To find a crystal among 9 crystals of space group R32 whose band gap is 1.933 eV, within 0.100 eV, we run r2SCAN calculations in VASP for one candidate at a time. The geometries used here come from an earlier relaxation with PBE.

For each candidate, the mean atomic mass is known in advance, as listed here.

```
candidate	mean atomic mass (u)
Na3W5	123.5
GaInO3	46.5
SrSc2TiO6	32.1
WMo2C3	68.6
AlGaO3	28.9
LaTiAl2O6	33.7
NaLiNb2Se6	69.0
Sc2AlBiO6	42.2
YAl2InO6	35.4
```

The choice is guided by a trend seen in earlier results for crystals of space group R32: a higher mean atomic mass mostly comes with a smaller band gap.

The first candidate is SrSc2TiO6, and its band gap comes out as 2.495 eV.

This is too high, so we turn to a crystal with a higher mean atomic mass: Sc2AlBiO6, with 42.2 u. It gives 1.969 eV.

It matches the target of 1.933 eV, and the search stops with this crystal.